Screening crystals that contain rubidium for a target bulk modulus

Among 12 crystals that contain rubidium, one with a bulk modulus of 29 GPa, within 1 GPa, is sought. Calculations with PET-OMAD-S in UPET 0.3.1 are run one candidate at a time.

Earlier calculations report the mean nearest-neighbour distance for all candidates. The values are collected in the following table.

```
candidate	mean nearest-neighbour distance (Å)
Rb6Te2Se (Immm)	3.5121
CsRbTiI3Br3 (C2)	2.8621
Rb2BrCl (P4/mmm)	3.3538
RbAg3Br4 (Pm-3m)	2.9889
Rb6TeSe2 (Immm)	3.4697
Rb2HgSnTe4 (I-42m)	3.0217
Rb2NaInF6 (Fm-3m)	2.2997
RbIO3 (R3m)	2.1126
CsRb3H4 (Pm-3m)	3.0167
Rb2AgBiBr6 (P4/mmm)	2.9435
RbF (rock salt)	2.8061
RbK3Cl4 (Pm-3m)	3.1653
```

For crystals that contain rubidium, earlier results link the mean nearest-neighbour distance and the bulk modulus. A larger mean nearest-neighbour distance mostly means a lower bulk modulus. The choice of candidates follows this rule.

First, Rb6TeSe2 is calculated. The result is 14 GPa. The result is below the target. The next choice is RbF, with a smaller mean nearest-neighbour distance of 2.8061 Å. It gives 29 GPa. This crystal is the one we looked for. The search ends here.